# TiNbO4 (P-4m2): the pressure required for a prescribed lattice parameter c

We sought the pressure at which the lattice parameter c of TiNbO4 (P-4m2) reaches 4.98 Å, within 0.01 Å, using PBEsol calculations in the unnamed code. Runs can be carried out only at 0, 1.5, 3 and 6 GPa, with no intermediate settings.

We began at 1.5 GPa, which yields 5.05 Å. With the current value too high, the choice of the next setting follows from the fact that pressure usually shortens the lattice parameters. Accordingly, 6 GPa is calculated next and yields 4.98 Å. This agrees with the target of 4.98 Å within the tolerance, and the search therefore ends here.